At which biaxial strain in the (010) plane does the volume per atom of NiRuGe2 (P2_1) come to 13.95 Å³, within 0.01 Å³? This is answered with PBE in the unnamed code. The calculations cover only the settings 0, +0.5, +1 and +1.5 %.

Starting at 0 %, the value is 13.81 Å³.

The next run uses +1 % and gives 13.94 Å³. This choice follows from the last result, which was too low, and from the fact that stretching a crystal usually gives it more volume. With this, the target is reached. Two runs were needed in total.